Which of 8 crystals of space group R3m that contain bromine has an elastic constant C11 of 109.1 GPa, within 5.0 GPa? We calculate the elastic constant C11 for one candidate at a time, with LDA in SIESTA 5.4.2.

Here is the volume per atom of each candidate, as known from earlier calculations.

| candidate | volume per atom (Å³) |
|---|---|
| Zn2PBr | 22.2 |
| Zn2SbBr | 27.4 |
| Zn2AsBr | 23.8 |
| Zn2BiBr | 29.0 |
| Mg2AsBr | 27.7 |
| Mg2PBr | 26.4 |
| Hf2BrN2Cl | 16.7 |
| Zr2BrN2Cl | 17.3 |

Earlier results for crystals of space group R3m that contain bromine show that those with a larger volume per atom mostly have a lower elastic constant C11. We use this to guide the choice.

We start with Zr2BrN2Cl. The result is 189.1 GPa. The result lies above the target. The next candidate needs a larger volume per atom. We take Zn2AsBr (23.8 Å³) and get 88.6 GPa. A straight line through the two latest results points to a volume per atom near 22.5 Å³. The remaining candidate closest to this is Zn2PBr (22.2 Å³). The calculation yields 107.0 GPa. This crystal meets the target. No further calculation is needed.